Finding the biaxial strain in the (11-20) plane that gives Sn (P6_3/mmc) a chosen volume per atom

At which biaxial strain in the (11-20) plane does the volume per atom of Sn (P6_3/mmc) reach 33.8 Å³, within 0.1 Å³? This section answers the question with GFN1-xTB calculations in tblite. Keep in mind that the settings are fixed in advance. Only -3, -2, -1 and 0 % can be used.

As a starting point, we take −1 %. The result is 34.2 Å³.

We know that stretching a crystal usually gives it more volume. With the current value too high, this points to −2 % as the next setting, which gives 33.8 Å³. With this result close enough to 33.8 Å³, the search ends after two runs.